# Data on crystals that contain niobium: selection by transverse speed of sound

Among 11 crystals that contain niobium, a crystal with a transverse speed of sound of 3.933 km/s, within 0.100 km/s, is sought. Calculations with MACE-MPA-0+D3(BJ) in MACE are carried out for one candidate after another.

The volume per atom of each candidate, known from earlier calculations, is listed in the following table.

```
candidate    structure  volume per atom (Å³)
NbAg3Te3Se         R3m                30.443
NbAg3Se4         P-43m                28.812
YNbO4             P2_1                12.226
TaNbP2            Imm2                15.043
Na3LiNb4O12         C2                13.657
Y6TaNbO14         C2/m                13.345
ScNbSiGeO8       I-4m2                11.107
LiNbSO            C2/m                12.828
CsLiNb2O6           R3                17.643
Cs2TaNbO6       P4/mmm                14.211
NbP             I4_1md                15.068
```

A trend known from earlier results for crystals that contain niobium was used: a larger volume per atom mostly goes with a lower transverse speed of sound.

The calculation for the first candidate, NbAg3Te3Se, yields 1.420 km/s. With the result too low, TaNbP2 is taken next, as its volume per atom of 15.043 Å³ is smaller. It gives 3.809 km/s. The straight line through the two latest results indicates a volume per atom of about 14.244 Å³. Among those left, Cs2TaNbO6, at 14.211 Å³, is nearest. It yields 3.838 km/s. The target 3.933 km/s is thereby met, so this crystal was taken as the one looked for.